**Finding the biaxial strain in the (0001) plane that gives PtSnSe4 (P-3m1) a chosen mean nearest-neighbour distance**

Calculations with rVV10 in the unnamed plane-wave code are used to find the biaxial strain in the (0001) plane at which the mean nearest-neighbour distance of PtSnSe4 (P-3m1) comes to 2.6957 Å, within 0.0010 Å. Runs are possible at -0.75, 0, +0.75 and +1.5 %, and not at any setting in between.

A first run is made at +0.75 %. It gives 2.6869 Å.

Here the value is too low, and stretching a crystal usually moves its atoms apart. This points to +1.5 % as the next setting, which yields 2.6951 Å. This meets the target of 2.6957 Å within the tolerance, and no further runs are needed.